Which biaxial strain in the (010) plane brings the density of Lu2Si2O7 (C2/m) to 6.12 g/cm³, within 0.01 g/cm³, can be answered with PBEsol calculations in VASP 6.6.1, and that is what was done here. Keep in mind that the available settings are limited to -1, 0, +1 and +2 %.

The search begins at 0 %, which gives 6.23 g/cm³. At this point the result is too high. We know that stretching a crystal usually lowers its density, so the search moves to +1 %, and that run gives 6.17 g/cm³. Drawing a straight line through the two most recent points puts the target near +1.8 %, so the next run is at +2 %, the closest setting available, and it yields 6.11 g/cm³. That is within the tolerance of the target, so the search stops here.